### Search for the pressure that gives Al2B2SbN3 (Amm2) the wanted lattice parameter c

Calculations with PET-OMAD-S (UPET) were used to establish which pressure brings the lattice parameter c of Al2B2SbN3 (Amm2) to 9.1845 Å, with a tolerance of 0.0400 Å. Only the settings 0, 2, 4, 6 and 8 GPa were accessible in the calculations.

At 0 GPa, the initial value is 9.9394 Å. Because pressure usually shortens the lattice parameters, a result that is too high points to 2 GPa as the next setting. That run gives 9.7793 Å. A linear estimate from the last two points puts the target near 9.4 GPa, so the next run is at 8 GPa, the closest available setting. It yields 9.1880 Å. That is close enough to 9.1845 Å, and the search concludes after three runs.

For reference, the runs discussed above are summarized below in chronological order.

```
pressure (GPa),c (Å)
0,9.9394
2,9.7793
8,9.1880
```